I looked for the thickness of a film with (10-10) faces at which CdS (wurtzite) has an electron affinity of 4.402 eV, allowing 0.040 eV either way, using revPBE in GPAW. All structures had first been relaxed with PBE, and the calculations were made on those. As it stands, we can compute results at 3.6, 7.3, 10.9 and 14.6 Å and at no other settings.

The first run, at 7.3 Å, gave 4.211 eV. The result is too low, but a single run cannot indicate the direction. A second run at 10.9 Å gave 4.381 eV. With this result the target is met within the tolerance, after two runs.